Search for a specific density of states near the Fermi level among crystals of space group P3m1 that contain ruthenium

To find a density of states near the Fermi level of 1.04 states/eV per atom, within 0.03 states/eV per atom, among 11 crystals of space group P3m1 that contain ruthenium, I ran PBE calculations in Quantum ESPRESSO for one candidate after another. The geometries used here come from an earlier relaxation with PBEsol.

The mean atomic mass is already known for all candidates:

| candidate | mean atomic mass (u) |
|---|---|
| Al3NiCuRu | 50.7 |
| Co2NiRu | 69.4 |
| Ru2MoCN2 | 56.4 |
| HfNbRuN3 | 69.1 |
| HfTiRuN3 | 61.6 |
| Co2RhRu | 80.5 |
| Co8NiRu | 63.1 |
| Al6CoRu3 | 52.4 |
| MnCoRu2 | 79.0 |
| TaRuCN | 77.0 |
| NiCuRu | 74.4 |

The choice of the next candidate is guided by earlier results for crystals of space group P3m1 that contain ruthenium, in which a higher mean atomic mass mostly coincided with a higher density of states near the Fermi level. The first candidate is Al3NiCuRu, with a calculated density of states near the Fermi level of 0.51 states/eV per atom. Since the result is below the target, I chose a crystal with a higher mean atomic mass, namely HfNbRuN3 (69.1 u), which gave 0.34 states/eV per atom. The result for HfNbRuN3 moved away from the target, against the rule of thumb, so the mean atomic mass is evidently not all that counts. Since the result is below the target, I chose a crystal with a higher mean atomic mass, namely Co2RhRu (80.5 u), which gave 1.04 states/eV per atom. This is the crystal in question, and the search ends after three runs.